The task was to find the biaxial strain in the (0001) plane at which the density of Al2Ga4P3N3 (P3m1) reached 4.20 g/cm³, within 0.01 g/cm³. This was answered with calculations using CHGNet 0.3.0 in the chgnet package. Only the settings -1, 0, +1 and +2 % were accessible to the calculations.

The first run, at +1 %, gave 4.11 g/cm³. The next setting followed from physics: stretching a crystal usually lowers its density. As the value was too low, we ran -1 %, which gave 4.22 g/cm³. Since the target fell between the values at -1 % and +1 %, we chose 0 %, which lies between them, and obtained 4.16 g/cm³. The target of 4.20 g/cm³ lay between the results for -1 % and 0 %, but neither came within the tolerance. The closest was -1 %, with 4.22 g/cm³. A straight line between the two results reached the target at about -0.7 %.